In this exercise, the share of Ga replaced by Al is varied until the density of Ga5InN6 (Cm) equals 4.1 g/cm³ within 0.1 g/cm³. The values are calculated with PBEsol using the unnamed code. Calculations are available only at the following settings: 0, 20, 60, 80 and 100 %.

At 60 %, the initial run gives 5.0 g/cm³. The result lies above the target. To learn in which direction to move, we make a second run at 0 % and obtain 6.3 g/cm³. The value has moved the wrong way, so the next setting, 80 %, lies on the other side. It gives 4.6 g/cm³. The change was in the right sense but too small. The next run is therefore made further on, at 100 %, and gives 4.1 g/cm³. This agrees with the target within the tolerance, and the search concludes.